Using VASP 6.6.1 with LDA, the search determines the pressure at which the Debye temperature of BeSe (zinc blende) equals 479.6 K, within a tolerance of 1.0 K. Calculations are limited to a fixed set of settings, namely 0, 4, 8 and 12 GPa.

A first calculation at 0 GPa yields 461.1 K. With the starting setting at the edge of what is available and its result below the target, the search can only proceed in one direction. It moves to 4 GPa, where the calculation returns 471.4 K. A linear estimate based on the last two runs gives about 7.2 GPa, and the run at the nearest available setting, 8 GPa, results in 479.0 K. The result is within the tolerance, so the workflow accepts it and stops the search.

Each run mentioned above appears in the table below, listed in the order of execution.

```
pressure (GPa)  elastic Debye temperature (K)
0                                       461.1
4                                       471.4
8                                       479.0
```